## Search among crystals of space group P6_3mc that contain selenium for a prescribed elastic constant C11

Target: an elastic constant C11 of 74.87 GPa within 3.00 GPa, among 8 crystals of space group P6_3mc that contain selenium. Each candidate was calculated individually with rev-vdW-DF2 using VASP 6.6.1. The table below lists the volume per atom of each candidate as known from earlier calculations.

```
candidate  volume per atom (Å³)
Al2TeSe                  28.234
Ga2TeSe                  27.894
In2TeSe                  33.176
GeSe                     24.043
PbSe                     31.963
MoTeSe                   22.765
SnSe                     29.114
NbTeSe                   24.518
```

The choice of candidates relied on earlier results for crystals of space group P6_3mc that contain selenium, in which the elastic constant C11 is mostly lower where the volume per atom is larger. For GeSe, the first candidate, the calculated elastic constant C11 is 96.99 GPa. Too high. Moving to a larger volume per atom, the next candidate is Ga2TeSe (27.894 Å³), which yields 75.97 GPa. This crystal is the one sought, and the search ends after two runs.